Using UPET with PET-OMat-S, runs at several settings were made to find the share of S replaced by Se at which the maximum zone-centre vibration frequency of LaS (rock salt) is 174 cm⁻¹, within 4 cm⁻¹. Only the settings 0, 25, 50, 75 and 100 % were available for the runs.

The search begins at 25 %, where the result is 234 cm⁻¹. The result is above the target, but with only one run it is not clear in which direction to change the setting, so I ran a second calculation at 0 %, giving 251 cm⁻¹.

The last step went in the wrong direction, so the next run was made on the other side at 75 %, which gives 201 cm⁻¹. The last step went in the right direction but not far enough, so the next run was made further on at 100 %, which gives 175 cm⁻¹. This value is sufficiently close to the target, and so no further runs were needed.